The band gap of MgCd5S6 (Cm) should come to 1.129 eV (tolerance 0.004 eV). The biaxial strain in the (010) plane is varied, and each setting is calculated with LDA in GPAW. Structures used here were first relaxed at the r2SCAN level. Calculations are limited to -3.6, -2.4, -1.2 and 0 %.

Starting at -3.6 %, the calculation gives 1.055 eV. Too low on the first run, which already used an extreme setting. The remaining choices all lie on one side. Trying -1.2 %: 1.127 eV. Close enough to 1.129 eV. Stopped after two runs.